Among 12 germanium-doped crystals, a crystal with a maximum gap near the Fermi level of 1.1 eV ± 0.1 eV is sought. Candidates are calculated one after another using GPAW at the PBE level.

Values of distance to the site's neighbours from earlier calculations are given for all candidates in the following table.

| candidate | crystal structure | defect | mean distance to neighbours (Å) |
|---|---|---|---|
| GaAlAs2 | R3m | Ge-doped, cell of 28 atoms | 2.4684 |
| LiBeAs | P4/nmm | Ge-doped, cell of 24 atoms | 2.3560 |
| K3Au3Sb2 | R-3m | Ge-doped, cell of 32 atoms | 2.4905 |
| Na3BP2 | P2_1/c | Ge-doped, cell of 24 atoms | 1.9628 |
| BAs | zinc blende | Ge-doped, cell of 54 atoms | 2.3416 |
| Li3PS4 | Fmm2 | Ge-doped, −0.75% biaxial strain in the (110) plane, cell of 32 atoms | 2.2324 |
| Al4AsP3 | P-4m2 | Ge-doped, +1.5% biaxial strain in the (001) plane, cell of 32 atoms | 2.5005 |
| AlInAs2 | R3m | Ge-doped, −1.2% biaxial strain in the (0001) plane, cell of 28 atoms | 2.5367 |
| SiO2 | C2 | Ge-doped, cell of 24 atoms | 1.7666 |
| AlInAsP | Pm | Ge-doped, cell of 24 atoms | 2.5572 |
| Al2InN3 | Cm | Ge-doped, cell of 36 atoms | 1.9347 |
| Al7As6P | Imm2 | Ge-doped, cell of 28 atoms | 2.5289 |

For germanium-doped crystals, earlier results indicate that the maximum gap near the Fermi level is mostly smaller where the distance to the site's neighbours is larger. The candidates are chosen on this basis.

1. The search begins with Ge-doped K3Au3Sb2, giving 0.5 eV.
2. Being below the target, the result points to a smaller distance to the site's neighbours. For Ge-doped LiBeAs (distance to the site's neighbours 2.3560 Å), the calculation gave 0.7 eV.
3. As the last result is too low, Ge-doped Li3PS4, with a smaller distance to the site's neighbours (2.2324 Å), was calculated next and gave 2.8 eV.
4. Joining the last two results by a straight line, the target corresponds to a distance to the site's neighbours of approximately 2.3325 Å. The calculation for Ge-doped BAs, the nearest remaining candidate at 2.3416 Å, gave 1.1 eV.

The target of 1.1 eV is thereby met within the tolerance, and this crystal is identified as the one sought.